Here the biaxial strain in the (0001) plane is varied until the density of Al3NiAg (P3m1) lies within 0.01 g/cm³ of 5.25 g/cm³. Every run uses PET-OMAD-S and the program UPET 0.3.1. We are restricted to the settings 0, +1.2, +2.4 and +3.6 %, since runs are possible at these and at no others.

Starting at +2.4 %, the result is 5.16 g/cm³. It is known that stretching a crystal usually lowers its density. With the present result too low, that points us towards +1.2 %, and the calculation there gives 5.25 g/cm³. This meets the target of 5.25 g/cm³ within the tolerance, and the search ends after two runs.